### Band gap of BaSnO3 (R-3) as a function of pressure

The target is a band gap of 4.881 eV for BaSnO3 (R-3), within 0.020 eV. The setting to vary is the pressure. Each run uses HSE06 in VASP 6.6.1. The choice of setting is limited to 0, 5, 10, 15 and 20 GPa.

Start at 10 GPa. The result is 4.802 eV. The result is too low. To find which way to go, the next run is at 15 GPa. It gives 4.877 eV. That is close enough. The search took two runs.